## The minimum direct gap across crystals that contain fluorine and the search for a match

Using PBEsol in FLEUR, we went through 11 crystals that contain fluorine one candidate at a time, looking for one with a minimum direct gap of 7.5 eV, within 0.2 eV. The mean atomic mass of each candidate is already available, as the following table shows.

| candidate | structure | mean atomic mass (u) |
|---|---|---|
| SrZnAsF | P4/nmm | 61.73 |
| BaLiF3 | cubic perovskite | 40.25 |
| BaCuSeF | P4/nmm | 74.71 |
| Cs2NaInF6 | Fm-3m | 51.76 |
| YF3 | R-3c | 36.48 |
| NaPF6 | R-3 | 20.99 |
| BaIF | P4/nmm | 94.41 |
| SrCd2F6 | P-3m1 | 47.38 |
| Na3InF6 | Fm-3m | 29.78 |
| BaCuSF | P4/nmm | 62.98 |
| Sr2CaF6 | Immm | 36.59 |

We are guided by earlier results for crystals that contain fluorine, in which a higher mean atomic mass mostly came with a smaller minimum direct gap. We begin with SrCd2F6, whose minimum direct gap comes out at 4.0 eV. To bring the result up, we pick a crystal with a lower mean atomic mass, namely NaPF6 (20.99 u), and obtain 7.5 eV. That result lies within the tolerance, which makes this crystal the one sought. The search took two runs in total.